Screening of crystals that contain antimony for a given minimum direct gap

The aim was to find which of 13 crystals that contain antimony has a minimum direct gap of 1.027 eV, within 0.090 eV. Candidates were calculated one after another using GLLB-SC in GPAW. The geometries come from an earlier relaxation with PBE. The following table lists the mean atomic mass, which is known for every candidate.

```
candidate,mean atomic mass (u)
ZnSb (Pbca),93.6
Sb4Te5Se (Cm),120.4
Al2InSb3 (P3m1),89.0
Ge2Sb2Te3Se2 (Cm),103.3
Li3Sb (Fm-3m),35.6
CoSbS (P2_13),70.9
AlGa2Sb3 (P3m1),88.6
B3SbP2 (Imm2),36.0
Al2Cu2SbPCl2 (C2),50.6
InAlSb2 (R3m),96.3
Al3Ga2Sb5 (Cm),82.9
Al4Ga2Sb4AsP (P3m1),70.0
Ca2SbF (R-3m),55.2
```

Among crystals that contain antimony, a higher mean atomic mass mostly goes with a smaller minimum direct gap, according to earlier results. We use this to guide the search.

The first candidate was Sb4Te5Se, with a minimum direct gap of 0.595 eV. Since the value was below the target, we chose a crystal with a lower mean atomic mass. The choice was Ge2Sb2Te3Se2, at 103.3 u, which gave 0.615 eV. The last result fell short of the target. We therefore moved to a lower mean atomic mass and calculated ZnSb (93.6 u), obtaining 0.417 eV. ZnSb did not follow the rule of thumb, since its result lay further from the target. The mean atomic mass is thus only a partial guide. To raise the result, the next candidate needed a lower mean atomic mass. CoSbS, with 70.9 u, gave 1.000 eV. It is therefore the crystal that was looked for. The search required four runs.